We search for the strain along [100] under uniaxial stress that brings the band gap of AlGa2N3 (Cm) to 2.376 eV, within 0.020 eV, using PBEsol calculations in VASP. Only the settings -1.5, 0, +1.5 and +3 % are accessible to the calculations.

At 0 %, the first run yields 2.540 eV.

Too high, and the direction is not yet known. A probe at +3 % gives 2.308 eV.

A linear estimate from the last two runs gives about +2.1 %. The closest setting available is +1.5 %, which yields 2.427 eV.

Settings +1.5 % and +3 % are neighbours, and their results lie on either side of the target, 2.376 eV. Neither is within tolerance, so no setting qualifies. The closest result is 2.427 eV, for +1.5 %, and a straight line between the two reaches the target at about +2.1 %.